At which pressure does the mean nearest-neighbour distance of W2MoO9 (P4/mmm) reach 1.8805 Å, within 0.0010 Å? Calculations with PET-OMAD-S in UPET are used to answer this question. Within this study, a crystal can be computed at 0, 2.5, 5, 7.5 and 10 GPa only.

At 0 GPa, the starting point, the calculation returns 1.8999 Å. It is well established that pressure usually brings the atoms closer together. As the current result was too high, the setting 2.5 GPa was the sensible next choice, and it returned 1.8930 Å. The two latest results, joined by a straight line, suggest about 7.0 GPa. At 7.5 GPa, the closest available value, the calculation gives 1.8802 Å. The result falls within the tolerance, which concludes the search.

For reference, all of the runs discussed so far are collected in the following table, in the sequence in which they were made.

```
pressure (GPa)  mean nearest-neighbour distance (Å)
0                                            1.8999
2.5                                          1.8930
7.5                                          1.8802
```